The biaxial strain in the (100) plane at which the band gap of Si2GeN4 (P2_1/m) reaches 3.49 eV, within 0.01 eV, is sought by calculations with PBE in VASP 6.6.1. Calculations can be carried out at -0.5, 0, +0.5 and +1 % and at no other settings.

The first run, at -0.5 %, gives 3.59 eV. +0.5 % was chosen next and gave 3.40 eV. It was selected because the first run, made at an extreme setting, gave a value that was too high, which leaves only the settings on one side. By linear estimate, the target should be reached at about +0.03 %. The next run is therefore made at 0 %, which gives 3.49 eV. At 0 %, the value of 3.49 eV lies within the tolerance of the target, and the search is ended after three runs.

All runs are reported below in the sequence in which they were performed.

```
strain (%),band gap (eV)
-0.5,3.59
0.5,3.40
0,3.49
```